# Finding the thickness of a film with (111) faces that gives K (bcc) the mean nearest-neighbour distance we want

We run VASP with PBE on K (bcc) and change the thickness of a film with (111) faces until the mean nearest-neighbour distance lands on 4.4591 Å, within 0.0020 Å. We can only run calculations at 7.6, 12.1, 16.6 and 21.2 Å, so those are the settings we have to work with.

The first run, at 21.2 Å, gives 4.4747 Å.

Starting at an end of the range, we get a value that is too high. That leaves one direction to search in. 12.1 Å comes next and gives 4.4596 Å.

Close enough: the result sits within the tolerance, so the search ends here.